For BN (zinc blende), the volume per atom depends on the share of B replaced by In. Using PET-OMAD-S in UPET, we search for the share of B replaced by In that gives 9.751 Å³, within 0.500 Å³. Consider only 0, 25, 50, 75 and 100 %, since runs at any other setting are not possible here.

Start with 0 %. The result is 5.854 Å³. The first value is too low, and it was obtained at an end of the range. Only one direction is left. Setting 25 % gives 7.994 Å³. A straight line through the last two runs reaches the target at about 46 %. The nearest available setting is 50 %, which gives 9.927 Å³. This meets the target of 9.751 Å³ within the tolerance. The search ends after three runs.